We searched 13 crystals that contain carbon for one with an effective electron mass of 0.55 mₑ, within 0.04 mₑ, computing the effective electron mass of each candidate in turn with r2SCAN in the unnamed code. The crystal structures had been relaxed beforehand with PBEsol.

The table below lists the minimum direct gap of each candidate, as known from earlier calculations.

```
candidate  structure  minimum direct gap (eV)
Ge2CO6            C2                      4.5
Ge3CO8            C2                      4.1
VGaC2             Cm                      0.8
Si5SnC6           Cm                      1.5
Ti3CO8           R3m                      3.2
Sn3CO8            C2                      2.4
Si2C3            R3m                      1.8
Sn2CN4            Pm                      0.4
Si2SnC3         Imm2                      1.5
SiC3O8            C2                      7.6
SiSn2CO8        P3m1                      1.9
SnCO4           C2/m                      2.0
Sn3CO8           R3m                      0.9
```

Earlier results for crystals that contain carbon show that those with a larger minimum direct gap mostly have a larger effective electron mass, which guides the choice among these candidates. The search began with Ge3CO8, with a result of 0.49 mₑ. The result is under the target, so the next choice was Ge2CO6, with its larger minimum direct gap of 4.5 eV. It gives 0.52 mₑ. This lies within the tolerance around the target of 0.55 mₑ, so this crystal is the one sought, found after two runs.